In this exercise, the biaxial strain in the (10-10) plane is varied until the band gap of CdTe (wurtzite) lies within 0.010 eV of 0.501 eV. The band gap is calculated with PBEsol in VASP. Runs can only be set up at the following settings: 0, +1, +2 and +3 %.

Starting at +3 %, the result is 0.413 eV. Since the starting setting was an extreme one and its result came out too low, the search can only move in one direction. Trying +2 % gives 0.502 eV. This result lies within the tolerance, and the search ends here.